In this exercise, the volume per atom of 11 crystals that contain copper is calculated candidate by candidate with LDA in SIESTA, until one is found at 22.547 Å³ within 0.700 Å³.

We have at our disposal the mean atomic mass of each candidate, listed in the table below.

<table>
<tr><th>candidate</th><th>structure</th><th>mean atomic mass (u)</th></tr>
<tr><td>GaCu2BiO4</td><td>P-3m1</td><td>58.7</td></tr>
<tr><td>Cu2Ag5Sn5</td><td>P3m1</td><td>105.0</td></tr>
<tr><td>CuAu2PS4</td><td>I-4</td><td>77.1</td></tr>
<tr><td>Cu5AuBr6</td><td>P3m1</td><td>82.8</td></tr>
<tr><td>ZnCu2O4</td><td>I4_1/a</td><td>36.6</td></tr>
<tr><td>Ti3Cu5IrW</td><td>Amm2</td><td>83.7</td></tr>
<tr><td>CoCuRhIr</td><td>P3m1</td><td>104.4</td></tr>
<tr><td>InCuI4</td><td>P-3m1</td><td>114.3</td></tr>
<tr><td>AlCuBr4</td><td>C2/m</td><td>68.4</td></tr>
<tr><td>Al2CuAgTe4</td><td>Aem2</td><td>92.0</td></tr>
<tr><td>TlCuTe2</td><td>I-42d</td><td>130.8</td></tr>
</table>

Among crystals that contain copper, a higher mean atomic mass has mostly gone together with a larger volume per atom in earlier results. We use this tendency to choose among the candidates.

Starting with Al2CuAgTe4, we obtain 28.168 Å³. The value lies above the target, which points to a crystal with a lower mean atomic mass. For AlCuBr4, with 68.4 u, the result is 23.236 Å³. The result matches the target of 22.547 Å³ within the tolerance, so this is the crystal we were looking for.